**Searching among crystals that contain tantalum for a prescribed shear modulus**

Which of 17 crystals that contain tantalum has a shear modulus of 120.71 GPa, within 5.00 GPa? Calculations with PET-OMAD-S in UPET answer this, one candidate at a time.

Earlier calculations provide the formation energy for every candidate, as collected below.

| candidate | formation energy (eV/atom) |
|---|---|
| Ta6AsP5 (P-62m) | -0.8410 |
| TaNbC2 (Ama2) | -0.2559 |
| HfTaC2 (C2/m) | -0.9001 |
| TaNb2N3 (R32) | -1.3561 |
| TaRuW2 (F-43m) | -0.0539 |
| HfTaC2 (P4/nmm) | -0.8790 |
| Ti3TaSi2Ge2 (Pmmm) | -0.4755 |
| TaNbW2C2N2 (Pmm2) | -0.7495 |
| Zr2Ta2SiC3 (R3m) | -0.7600 |
| Zr2TaB6 (R-3m) | -0.9813 |
| Ta5NbN3 (Cm) | -1.0834 |
| TaW3C4 (Pm-3m) | -0.0049 |
| HfTaC2 (R-3m) | -0.9117 |
| ZrTaN2 (P-3m1) | -1.3493 |
| TaVAl6 (Cmmm) | -0.2848 |
| TaVMoC2 (R3m) | -0.4672 |
| TaNb3V2N6 (P-62m) | -1.3298 |

Earlier results for crystals that contain tantalum show that those with a higher formation energy mostly have a lower shear modulus. This guides the choice among the candidates.

For the first candidate, ZrTaN2, the shear modulus is found to be 164.10 GPa. Being too high, this points towards a higher formation energy. The candidate Zr2TaB6, with a formation energy of -0.9813 eV/atom, gives 203.39 GPa. With Zr2TaB6 the result moves away from the target rather than towards it. The formation energy is thus not all that matters, though it still guides the further search. Being too high, this points towards a higher formation energy. The candidate TaNbC2, with a formation energy of -0.2559 eV/atom, gives 119.05 GPa. The value lies within the tolerance, so this is the crystal the search was meant to find.